# Reaching a target median optical transition energy in MgSe (zinc blende) by varying the biaxial strain in the (001) plane

Which biaxial strain in the (001) plane gives MgSe (zinc blende) a median optical transition energy of 7.316 eV, within 0.006 eV? We find out by calculation with mBJ in VASP 6.6.1. Structure relaxation was done separately, with HSE06. Only the settings -3, -1.5, 0, +1.5 and +3 % are open to us.

First run: at 0 %, the result is 7.355 eV. The value lies above the target. One point does not fix the direction. So we try +3 % next, which gives 7.276 eV. The last two runs define a straight line. That line hits the target at roughly +1.5 %. The run at +1.5 %, the nearest setting, gives 7.319 eV. That result is close enough to the target of 7.316 eV. The search stops here.